For SnS2 (CdI2 type), we look for the strain along [1-100] under uniaxial stress that brings the volume per atom to 23.37 Å³, to within 0.02 Å³, using PBE+D3 calculations in VASP. For this, the options are -3.6, -2.4, -1.2 and 0 %, with nothing outside that list.

The search opens with a run at −1.2 %. The result is 23.25 Å³.

So far the result is too low, and stretching a crystal usually gives it more volume. That points to 0 %, and the run there gives 23.38 Å³. Close enough to 23.37 Å³, so no further runs are needed.